We are looking for a band gap of 3.739 eV, within 0.100 eV, among 10 crystals that contain cadmium. The band gap is calculated for one crystal at a time, with r2SCAN in VASP.

Here is the formation energy of each candidate, taken from earlier calculations.

```
candidate,structure,formation energy (eV/atom)
CdF2,fluorite,-2.49
Zn3CdTe2S2,Cmm2,-0.68
Be4CdAu3,R3,-0.02
MgCdSi4Sn2O12,C2,-2.50
Mg5CdTe6,Cm,-0.97
MgCd2S3,Pmn2_1,-1.08
Cd4CCl4,I4/mmm,-0.48
CdCu2GeTe4,P1,-0.17
Tl2CdCl4,I4/mmm,-1.24
RbCdBr3,P6_3/mmc,-1.55
```

For crystals that contain cadmium, earlier results show the formation energy and the band gap mostly moving in opposite directions, so a higher formation energy suggests a smaller band gap. That guides our choice. We start with CdCu2GeTe4, which gives 0.000 eV. Since the result is too low, CdF2 comes next. Its formation energy of -2.49 eV/atom is lower. The calculation gives 3.719 eV. This crystal fits the target, and the search is done.